**Finding the biaxial strain in the (100) plane that gives SiGeN2O (Cm) a target minimum direct gap**

The question is which biaxial strain in the (100) plane brings the minimum direct gap of SiGeN2O (Cm) to 3.310 eV within 0.010 eV. I calculate this with PBE in GPAW. Only the settings -2.4, -1.6, -0.8 and 0 % can be calculated here.

Starting at −1.6 %, I get 3.497 eV. As the value is too high and one run leaves the direction open, my second run is at −2.4 %, with 3.587 eV.

A straight line through the last two runs reaches the target at about +0.06 %. The nearest available setting is 0 %, which gives 3.313 eV. With this, the search is done. The result is within the tolerance, and it took three runs.